Finding a target mean nearest-neighbour distance among crystals of space group P6_3/mmc

We look among 10 crystals of space group P6_3/mmc for one with a mean nearest-neighbour distance of 2.88 Å, within 0.02 Å. The mean nearest-neighbour distance is calculated with PBE+D3(BJ) in VASP, one candidate after another. Before the search begins, the mean atomic mass is known for all candidates. The values are listed below.

```
candidate  mean atomic mass (u)
HfS2                         81
NiO2                         30
CdSe                         96
Ag                          108
TiS2                         37
Ag3Au                       130
NiTe2                       105
Mg2SbS2                      47
MoS2                         53
ZrS2                         52
```

Among crystals of space group P6_3/mmc, a higher mean atomic mass mostly goes with a larger mean nearest-neighbour distance, as earlier results show. This tells us which candidates to try first.

Our first calculation is for Mg2SbS2, and the result is 2.54 Å.

This is too low, so the next candidate should have a higher mean atomic mass. We take CdSe, with a mean atomic mass of 96 u, and obtain 2.65 Å.

Since the value is too low, we choose Ag, which has a higher mean atomic mass of 108 u. The calculation yields 2.87 Å.

This is close enough to the target of 2.88 Å, so this is the crystal we set out to find.